Searching crystals that contain mercury for a given elastic constant C11

Among 15 crystals that contain mercury, we are looking for one with an elastic constant C11 of 59.9 GPa, within 3.0 GPa. We compute the elastic constant C11 for one crystal after another, using PBE in VASP 6.6.1. Earlier calculations give us the volume per atom of every candidate, as listed here:

| candidate | structure | volume per atom (Å³) |
|---|---|---|
| RbHgCl3 | cubic perovskite | 30.843 |
| ZnHgS2 | P6_3mc | 23.409 |
| CsHgIBr2 | P4/mmm | 39.474 |
| HgTe | zinc blende | 36.863 |
| CdHgSeS | P3m1 | 28.441 |
| Hg5Te3Se2 | I-4m2 | 34.418 |
| NaHgSb | P6_3/mmc | 30.426 |
| CdHgS2 | P4/mmm | 21.258 |
| Hg2PbP2 | P-4m2 | 24.220 |
| Be2Hg2SeS3 | P3m1 | 21.029 |
| TiCo2Hg | Heusler | 13.957 |
| NaLiHg | P-6m2 | 23.748 |
| ZnCd2HgS4 | P3m1 | 24.806 |
| Cd2HgTe3 | I-4m2 | 36.472 |
| CdHgS2 | P-4m2 | 26.549 |

Earlier results for crystals that contain mercury show that those with a larger volume per atom mostly have a lower elastic constant C11, and we use this to guide the choice.

Our first choice is NaHgSb, and we get 69.9 GPa.

The result exceeds the target, so a larger volume per atom is needed. Hg5Te3Se2 has 34.418 Å³ and gives 59.6 GPa.

This is the one, so we stop the search here.